Looking through crystals of space group Cmmm for the right formation energy

This search goes through 15 crystals of space group Cmmm looking for a formation energy of −2.5696 eV/atom, within 0.1000 eV/atom. We run PBEsol in the unnamed code on one candidate at a time.

Below is the mean atomic mass for every candidate, known before the search starts.

| candidate | mean atomic mass (u) |
|---|---|
| In4SbAs2P | 95.2 |
| RbKAl2F8 | 27.5 |
| TaWSi2Ge2 | 94.4 |
| Fe2SeO | 51.7 |
| LaGdCuO4 | 60.5 |
| HfTa | 179.7 |
| RbKAl2Cl8 | 38.5 |
| VIrO4 | 51.2 |
| Nb3Cu | 85.6 |
| TiV3O8 | 27.4 |
| RbKAl2Br8 | 68.1 |
| ZrGeO4 | 38.0 |
| NbSbO4 | 46.4 |
| TaIrO4 | 72.9 |
| FeNi6Pt | 75.4 |

We lean on earlier results for crystals of space group Cmmm, in which a higher mean atomic mass mostly goes together with a higher formation energy.

We began with TaIrO4, whose formation energy comes out at −1.8483 eV/atom. The value is too high, so we went for VIrO4, which has a lower mean atomic mass of 51.2 u. It gives −1.6316 eV/atom. Contrary to the rule of thumb, VIrO4 took us further from the target. Clearly the mean atomic mass doesn't decide everything, and the search goes on. To bring the value down to the target, we chose a crystal with a lower mean atomic mass, namely TiV3O8 at 27.4 u. The result is −2.5891 eV/atom. This crystal meets the target of −2.5696 eV/atom, which completes the search.